The aim is to find, among 10 crystals of two elements, one whose band gap equals 1.8 eV within 0.2 eV. Candidates are calculated one at a time with revPBE+D3(BJ), using Quantum ESPRESSO 7.5. The crystal structures had been relaxed with PBEsol before these calculations.

Below, each candidate is listed with its known mean atomic mass.

```
candidate,mean atomic mass (u)
GeO2 (P3_221),34.9
Mg5Zn (P2/m),31.2
GaBi (zinc blende),139.4
SiO2 (rutile),20.0
CuO (P4_2/mmc),39.8
Ag3Au (R-3m),130.1
SnO2 (P3_221),50.2
CsBr (rock salt),106.4
SiO2 (P3_221),20.0
SiSn (Fmmm),73.4
```

Earlier results for crystals of two elements link a higher mean atomic mass to a smaller band gap in most cases, and the candidates are chosen accordingly. The first candidate is SiO2 (rutile), with a calculated band gap of 5.5 eV. To lower the result, we select SiSn, with a higher mean atomic mass of 73.4 u. Its value is 0.0 eV. A straight line through the last two results puts the target at a mean atomic mass of about 55.9 u. Of the remaining candidates, SnO2 comes nearest (50.2 u), and it gives 1.9 eV. With a result matching 1.8 eV, this crystal is the one sought, identified after three runs.